The band gap of GeS (GeS type) depends on the pressure. We seek the setting that gives 1.27 eV, within 0.01 eV, using calculations with PBE+D3(BJ) in the unnamed plane-wave code. The admissible settings for a run are -2, -1, 0, 4.2 and 30 GPa. No other values can be treated.

At 0 GPa, the initial run gives 1.24 eV. Because the value is too low and its dependence on the setting is not yet known, a second run follows at 4.2 GPa. It gives 0.53 eV. The value has moved the wrong way, so the next setting, -2 GPa, lies on the other side. It gives 1.29 eV. The target lies between the results at -2 GPa and 0 GPa. We therefore try -1 GPa, which lies between them, and obtain 1.27 eV. The value 1.27 eV, found at -1 GPa, satisfies the condition, and the search is complete after four runs.